**Finding the pressure that gives Zn3SeS2 (P3m1) the wanted minimum direct gap**

We look for the pressure that gives Zn3SeS2 (P3m1) a minimum direct gap of 1.642 eV, within 0.010 eV. Each run is a PBEsol calculation in VASP. You can run the calculation at 0, 1.5, 3 and 6 GPa, but at no other setting.

First we calculate at 0 GPa. This gives 1.496 eV. The first run used the setting at one end of the range, and its value is too low. Only settings on one side are left. The next run uses 1.5 GPa. It gives 1.571 eV. A straight line through the last two points crosses the target near 2.9 GPa. The closest setting we can run is 3 GPa. It gives 1.641 eV. The result is within the tolerance. The search is done.